# Which share of Ca replaced by La gives CaIn (I4/mmm) the wanted formation energy

Here is how I found the share of Ca replaced by La at which CaIn (I4/mmm) has a formation energy of -0.5266 eV/atom, to within 0.0010 eV/atom. All runs were done with PET-OMat-S in UPET. Bear in mind that the calculations can be set up at 0, 25, 50, 75 and 100 % and at no other settings.

At 50 %, the first calculation came out at -0.5239 eV/atom. This was above the target, but with only one run I could not tell which direction to take, so I tried 25 % next and got -0.5014 eV/atom.

This was in the wrong direction, so I switched to 75 %, on the other side, and got -0.5288 eV/atom. No setting reached the target in the end. 50 % and 75 % are neighbours among the available settings, and -0.5266 eV/atom lies between their results, yet neither result falls within the tolerance. The closer of the two is 75 %, with -0.5288 eV/atom, and a straight line between them reaches the target at about 64 %.